Searching crystals that contain indium for a target formation energy

The target is a formation energy of −2.1464 eV/atom, within 0.0800 eV/atom, and the candidates are 13 crystals that contain indium. Calculations with PBEsol in VASP are run for one candidate after another.

Before the search begins, the volume per atom of each candidate is taken from earlier calculations and listed in the table that follows.

| candidate | volume per atom (Å³) |
|---|---|
| Ba2In2O5 (Pmm2) | 16.6 |
| Ga2In4Sb3As3 (P3m1) | 29.5 |
| In3Sb2As (P3m1) | 32.5 |
| InCuPd2 (P4/mmm) | 15.0 |
| In5Ag2Au3 (Pm) | 21.0 |
| GaInAu2S6 (P1) | 22.0 |
| In2CdGeO6 (P-6m2) | 13.1 |
| Al2Ga2InAs5 (R3m) | 23.9 |
| ScGa2InO6 (P3m1) | 11.6 |
| GaIn3As2P2 (P-4m2) | 25.4 |
| Ga5InAs4N2 (Pm) | 19.2 |
| Nb6InSi (Pm-3) | 17.2 |
| In5AsP4 (Cm) | 25.9 |

Earlier results for crystals that contain indium show that those with a larger volume per atom mostly have a higher formation energy. The next candidate is chosen with this in mind.

Starting with In5AsP4, the calculated formation energy is −0.1997 eV/atom.

Since the value is too high, a candidate with a smaller volume per atom is chosen next. This is In2CdGeO6, whose volume per atom is 13.1 Å³, and its result is −1.3808 eV/atom.

Because the value is too high, the search turns to ScGa2InO6, which has a smaller volume per atom (11.6 Å³). The calculation gives −2.1920 eV/atom.

With this result inside the tolerance, the crystal is identified, and the workflow stops after three runs.